The task is to find, among 10 crystals that contain zinc, a crystal whose maximum zone-centre phonon frequency without LO shift is 311 cm⁻¹ to within 30 cm⁻¹. I run PBEsol calculations in the unnamed code for one candidate after another.

The table shows the mean nearest-neighbour distance of the candidates, taken from earlier calculations.

```
candidate           mean nearest-neighbour distance (Å)
LiZnGe (P6_3mc)                                    2.58
KLuZnH6 (P3m1)                                     1.90
V2ZnO6 (C2)                                        1.73
ZnPdRuPb (P4mm)                                    2.70
La2ZnPd2Sn (Pc)                                    2.71
BaZnPdSb2 (P4/nmm)                                 2.88
BaZnF4 (Cmc2_1)                                    2.11
Zn5HgTe3Se3 (P3m1)                                 2.52
Ti2ZnPd (P4/mmm)                                   2.70
ZnTe2O5 (Pbcn)                                     1.92
```

Earlier results for crystals that contain zinc show that those with a larger mean nearest-neighbour distance mostly have a lower maximum zone-centre phonon frequency without LO shift. I use this to guide my choice.

1. My first calculation is for La2ZnPd2Sn, and it gives 212 cm⁻¹.
2. Since the value is too low, I choose a crystal with a smaller mean nearest-neighbour distance, namely LiZnGe at 2.58 Å. Its result is 322 cm⁻¹.

This crystal meets the requirement, so no further candidates need to be checked.